The search is among 14 films with (010) faces that contain arsenic. The target is a minimum direct gap of 1.541 eV, within 0.030 eV. Calculations are made singly, with PBE in GPAW. The mean nearest-neighbour distance of each candidate is known from earlier calculations. The values are listed below.

```
candidate         crystal structure    film  mean nearest-neighbour distance (Å)
AlGa4As5(010)                    Cm   8.2 Å                               2.4747
In3SbAsP(010)                    Cm   8.9 Å                               2.6259
AlGa3Bi2As2(010)                 Cm   4.3 Å                               2.5283
Al6SbAs4P(010)                   Cm  12.3 Å                               2.4523
AlGa5As6(010)                    Cm  12.2 Å                               2.4799
Ga3AlAs4(010)                    Cm   8.1 Å                               2.4619
Al2AsP(010)                      Cm  11.9 Å                               2.3895
AlGa2SbAs2(010)                Imm2  18.8 Å                               2.5206
Ga2In3As5(010)                   Cm   4.2 Å                               2.5202
Al4As3F3(010)                    Cm   4.0 Å                               2.0445
Al2GaSbAs2(010)                  Cm   4.2 Å                               2.4697
ZnAs(010)                      Pbca   3.7 Å                               2.4342
Al3SbAs2(010)                  Imm2  18.8 Å                               2.5107
Al2GaIn2As5(010)                 Cm   8.4 Å                               2.5067
```

Among films with (010) faces that contain arsenic, a larger mean nearest-neighbour distance has mostly been found together with a smaller minimum direct gap. The choice of candidates is guided by this. The first candidate is AlGa4As5(010). Its minimum direct gap comes out as 1.278 eV. This is too low. So a crystal with a smaller mean nearest-neighbour distance is taken next: Al2AsP(010), with 2.3895 Å. It gives 1.518 eV. This is the crystal that was looked for, and the search ends.